This section searches 14 crystals of three elements for a volume per atom of 21.39 Å³, with a tolerance of 0.50 Å³. The volume per atom of each candidate is computed in turn with MACE 0.3.16 at the MACE-MPA-0 level. The following table gives the known mean atomic mass of every candidate.

```
candidate	mean atomic mass (u)
Ru4GeSn3 (R3)	104.1
Ni3AuSn2 (P-3m1)	101.7
CrWN2 (P-62m)	66.0
Ga6InAs7 (R3m)	75.5
MgCu4P2 (P4_2/mnm)	48.6
FeCo2Ni3 (C2/m)	58.3
MnAg7As4 (P-42m)	92.5
MnCrB8 (C2/m)	19.3
TaVSi2 (P-6m2)	72.0
Ga6CoIr (Pmn2_1)	83.7
Zn3Se2S (R3)	64.4
MgHfO3 (Cmce)	50.2
Zr2NbN3 (C2/m)	52.9
SrCa3O4 (C2/m)	34.0
```

The choice was guided by earlier results for crystals of three elements, in which a higher mean atomic mass mostly comes with a larger volume per atom.

1. The first calculation is for MgHfO3 and gives 12.43 Å³.
2. The value is under the target. Next is MnAg7As4, whose mean atomic mass is higher, at 92.5 u. The result is 21.23 Å³.

This is the crystal being searched for, and the search ends after two runs.